# A target band gap among sheets that contain platinum

Among 12 sheets that contain platinum, a crystal with a band gap of 0.89 eV within 0.05 eV is sought. The band gap is calculated for one candidate at a time, with PBE in VASP 6.6.1.

The mean nearest-neighbour distance of each candidate is known from earlier calculations and is listed below.

```
candidate      mean nearest-neighbour distance (Å)
PtSn2SeS5                                   2.4551
Pt4Te2SeS5                                  2.4524
Hf4PtSe2S8                                  2.5225
Hf2Pt2Te4SeS3                               2.5543
PdPtTeSe2S                                  2.3952
Pt3GeSe4                                    2.4999
HfPtS4                                      2.4513
PtTe2                                       2.7052
Nb2PtSnS8                                   2.4646
Zr2HfPtTe8                                  2.8234
Pt3Te2SeS3                                  2.5047
PdPtTe2Se2                                  2.5141
```

The choice is guided by earlier results for sheets that contain platinum, in which a larger mean nearest-neighbour distance mostly came with a smaller band gap.

A value of 0.23 eV is calculated for the first candidate, Pt3GeSe4. With the result too low, HfPtS4 is calculated next, as its mean nearest-neighbour distance of 2.4513 Å is smaller. The value obtained is 0.92 eV. This is the crystal that was looked for. The search is concluded after two runs.